The share of In replaced by Al is varied until the lattice parameter a of InSb (zinc blende) comes to 6.3982 Å, within 0.0200 Å. The runs use PBE in CP2K. The search is limited to the settings 0, 25, 50, 75 and 100 %, since runs are possible there and nowhere else.

The search starts at 25 %. The result is 6.5475 Å.
The result is too high, but a single run does not show the direction. The next run, at 0 %, gives 6.6552 Å.
Drawing a straight line through the last two results puts the target near 60 %. The next run is at 50 %, the nearest setting available, and gives 6.4362 Å.
The target is still ahead in the same direction. The next run is at 75 %. It gives 6.3339 Å.
The target of 6.3982 Å lies between the results for 50 % and 75 %, which are neighbouring settings. Neither result is within the tolerance. The closer one is 50 %, with 6.4362 Å. A straight line between the two results reaches the target at about 59 %.

The table below lists every run described above, in the order in which it was made.

```
share replaced (%)   a (Å)
25                  6.5475
0                   6.6552
50                  6.4362
75                  6.3339
```